Target: a bulk modulus of 78 GPa (within 5 GPa) among 13 crystals of three elements. Candidates are calculated one at a time with HSE12s using the unnamed code.

The following values of volume per atom come from earlier calculations on the candidates.

| candidate | structure | volume per atom (Å³) |
|---|---|---|
| YAgS2 | P-42_1m | 21.9 |
| LaZnSi | P6_3/mmc | 22.7 |
| Al2NiPt | Heusler | 13.1 |
| Al2NiAg | Heusler | 13.9 |
| SrIrAs | P6_3/mmc | 23.1 |
| Ti2Pb2O5 | P4/mmm | 13.8 |
| Sr2Ti2O5 | P4/mmm | 12.8 |
| Al3NiCu2 | P4/mmm | 12.7 |
| ScAgS2 | P-42_1m | 19.4 |
| Al3NiAg2 | P4/mmm | 14.9 |
| TaNbGe | I4/mmm | 17.1 |
| LiCo2Si | Heusler | 9.6 |
| HfTaGe | I4/mmm | 18.3 |

Among crystals of three elements, a larger volume per atom has mostly gone with a lower bulk modulus in earlier results. The choice of the next candidate relies on this, within crystals of three elements only. A first calculation for LiCo2Si yields 198 GPa. Above target, so a larger volume per atom is needed. YAgS2, at 21.9 Å³, gives 70 GPa. The result falls short of the target. Next is ScAgS2, whose volume per atom is smaller at 19.4 Å³, and it gives 74 GPa. This matches the target of 78 GPa within the tolerance, so the crystal is the one looked for.